At what biaxial strain in the (001) plane does the density of TiPdSi2 (P4/mmm) reach 6.16 g/cm³, to within 0.01 g/cm³? Calculations with r2SCAN in VASP answer the question. The choice is limited, as the calculations can be carried out only at -1, 0, +1 and +2 %.

At 0 %, the starting point, the result is 6.22 g/cm³. So far the value is too high. Since stretching a crystal usually lowers its density, the next setting to try is +2 %, which gives 6.11 g/cm³. The linear estimate from the two latest runs is about +1.1 %. Running at +1 %, the nearest possible setting, gives 6.16 g/cm³. The result is within the tolerance, so the search finishes after three runs.